The question is at which biaxial strain in the (001) plane the in-plane stress of GaIn3P4 (Amm2) reaches −1.234 GPa, within 0.200 GPa. We answer it with LDA calculations in CP2K 2026.2. No settings other than -1.5, -0.75, +0.75 and +1.5 % can be used for a run.

The starting point is −1.5 %, with a result of −1.633 GPa. Known from physics: more stretching needs more tensile stress. With the current value too low, the search moves to +0.75 % and obtains 0.759 GPa. The target is enclosed by the runs at −1.5 % and +0.75 %. We therefore take −0.75 %, between the two, and obtain −0.797 GPa. Between −1.5 % and −0.75 % there is no further setting to try. Their results bracket the target of −1.234 GPa, but neither lies within the tolerance, so the search stops here. We report −1.5 % as the closest, with −1.633 GPa, and note that a linear interpolation places the target at about −1.14 %.